**Screening point defects in crystals that contain boron by substitution energy**

Among 10 point defects in crystals that contain boron, we seek one with a substitution energy of 1.820 eV within 0.300 eV. The calculations use PBE as implemented in the unnamed plane-wave code, one candidate at a time.

Previous calculations provide the distance to the site's neighbours for all candidates. The table below collects them.

| candidate | crystal structure | defect | mean distance to neighbours (Å) |
|---|---|---|---|
| AlGaB4N6 | Cm | Sn-doped, cell of 72 atoms | 2.02 |
| GaBO3 | R-3c | Zn-doped, cell of 40 atoms | 1.80 |
| Sc3InB | Pm-3m | Ga-doped, cell of 35 atoms | 2.56 |
| GaB5As6 | Cm | Ge-doped, cell of 36 atoms | 2.10 |
| ReB2 | P6_3/mmc | Se-doped, cell of 24 atoms | 2.10 |
| Ta3Ru5B2 | P4/mbm | Hf-doped, cell of 40 atoms | 2.67 |
| ZrB2 | P6/mmm | C-doped, cell of 24 atoms | 1.79 |
| AlGaW2B2 | Amm2 | Pb-doped, cell of 30 atoms | 2.58 |
| LuNi2B2C | I4/mmm | Ag-doped, cell of 30 atoms | 2.27 |
| FeCo3B2 | Fmm2 | Mn-doped, cell of 36 atoms | 2.48 |

Previous results on point defects in crystals that contain boron indicate that the substitution energy is mostly lower where the distance to the site's neighbours is larger. The search relies on this trend. We start with Hf-doped Ta3Ru5B2, which gives -0.286 eV. The result undershoots. A smaller distance to the site's neighbours should help, so we take Mn-doped FeCo3B2 (2.48 Å). It returns -0.185 eV. The value lies below the target, so we move to a smaller distance to the site's neighbours. Ag-doped LuNi2B2C has 2.27 Å and gives 2.040 eV. It matches 1.820 eV within the tolerance. The search ends after three runs.